Among 13 films with (010) faces, one is sought whose electron affinity equals 3.386 eV within 0.070 eV. The candidates are calculated one after the other with HSE06@PBE in GPAW 26.7.0. The structures entering these calculations were taken from an earlier relaxation with PBE. Earlier calculations provide the band gap for every candidate, as shown below.

| candidate | crystal structure | film | band gap (eV) |
|---|---|---|---|
| AlGaSe3(010) | Cc | 13.7 Å | 2.31 |
| SiGe5(010) | Imm2 | 6.1 Å, H-capped | 1.88 |
| K6Au6Ge3Te4Se8(010) | – | 10 Å, Te at the surface | 2.01 |
| Zn2Cd2Hg2Te3S3(010) | – | 9 Å, S at the surface | 1.24 |
| LuTaO4(010) | C2/c | 5.4 Å | 5.65 |
| LaBO3(010) | P2_1/m | 5.1 Å | 5.88 |
| ZnGeN2(010) | Pna2_1 | 13.0 Å | 2.83 |
| SiO2(010) | Cc | 8.8 Å | 3.54 |
| ZnSiN2(010) | Pna2_1 | 6.3 Å | 3.67 |
| TlAgSe(010) | Pnma | 9.4 Å | 1.88 |
| Na3Ag2F5(010) | Immm | 4.9 Å | 3.57 |
| GaInN2(010) | Pmc2_1 | 11.8 Å | 1.28 |
| Zn2SeS(010) | Pmc2_1 | 20.5 Å | 2.58 |

Among films with (010) faces, the electron affinity has in earlier results mostly fallen as the band gap rises, and the search is guided accordingly.

Starting with AlGaSe3(010), the calculated electron affinity is 4.273 eV. The result lies above the target. The next choice is therefore ZnSiN2(010), whose band gap of 3.67 eV is larger. Its result is 3.392 eV. The search is thus complete: this crystal meets the requirement within the tolerance.